Finding the strain along [001] under uniaxial stress at which SnPb2S3 (I4/mmm) reaches a target mean nearest-neighbour distance

Target: a mean nearest-neighbour distance of 2.9220 Å for SnPb2S3 (I4/mmm), within 0.0030 Å. Setting to vary: strain along [001] under uniaxial stress. Each value is calculated with PBE in VASP. The setting is limited to a fixed set. It can take -1.5, -0.75, 0, +0.75 and +1.5 %, and nothing in between.

The first run is at -1.5 %. It gives 2.9015 Å. The value so far is too low. Since stretching a crystal usually moves its atoms apart, the next setting is 0 %. It gives 2.9419 Å. Draw a straight line through the last two points. It hits the target near -0.74 %. The next run is at -0.75 % and gives 2.9219 Å. This meets the target of 2.9220 Å. The search took three runs.